Among 14 crystals of three elements, the search looks for one with a degree of spin polarisation near the Fermi level of 33 %, within 2 %. Each candidate is calculated separately with TPSS in VASP. Earlier calculations provide the volume per atom for the candidates as follows.

| candidate | structure | volume per atom (Å³) |
|---|---|---|
| MnGaPt2 | Heusler | 14.72 |
| SrTi3O6 | R32 | 11.44 |
| Mn2CoNi | P4/mmm | 11.79 |
| FeNiSb | P-62m | 14.76 |
| Co3Rh3W2 | Amm2 | 12.81 |
| SrCo2P2 | I4/mmm | 16.36 |
| MnNi2Sn | Heusler | 13.41 |
| MnRh2Sn | Heusler | 15.21 |
| MnNiP | P-62m | 11.12 |
| VBeFe2 | Heusler | 10.14 |
| Mn2CoPd | P4/mmm | 13.13 |
| SrRuO3 | cubic perovskite | 12.46 |
| HfVFe2 | Heusler | 13.38 |
| MnGaPd2 | Heusler | 14.47 |

Among crystals of three elements, a larger volume per atom mostly goes with a lower degree of spin polarisation near the Fermi level, according to earlier results. This guides the choice of candidates.

Calculation of Co3Rh3W2 comes first and gives 17 %.

Too low. The next candidate, Mn2CoNi, has a smaller volume per atom of 11.79 Å³ and gives 55 %.

The last two results define a straight line that meets the target at a volume per atom of about 12.38 Å³. The nearest remaining candidate, SrRuO3 at 12.46 Å³, yields 32 %.

This crystal is the one that was looked for, and the search ends after three runs.